Which of the 14 crystals of two elements has a band gap of 5.576 eV, to within 0.200 eV? The band gap is calculated for one candidate at a time with B3LYP in the unnamed code. Before these calculations, all structures had been relaxed with PBEsol. The table below gives the known mean atomic mass of every candidate.

| candidate | mean atomic mass (u) |
|---|---|
| ZnS (zinc blende) | 48.72 |
| ZrO2 (I4_1/amd) | 41.07 |
| WO3 (P6/mmm) | 57.96 |
| TiO2 (I4_1/amd) | 26.62 |
| ZnS (P6_3mc) | 48.72 |
| PbSe (rock salt) | 143.09 |
| Ge3N4 (I-43d) | 39.13 |
| SnO2 (I-42d) | 50.24 |
| PbTe (rock salt) | 167.40 |
| ZnS (wurtzite) | 48.72 |
| ZrO2 (Pnma) | 41.07 |
| GeTe (rock salt) | 100.11 |
| GeO2 (I-42d) | 34.88 |
| PbS (rock salt) | 119.63 |

Earlier results for crystals of two elements show that those with a higher mean atomic mass mostly have a smaller band gap, and this guides the choice of the next candidate.

For the first candidate, PbSe, the result is 1.026 eV.

As the value falls short of the target, a crystal with a lower mean atomic mass is chosen next. This is GeO2, at 34.88 u, and the result is 5.630 eV.

As this falls within the tolerance, the search ends with this crystal after two runs.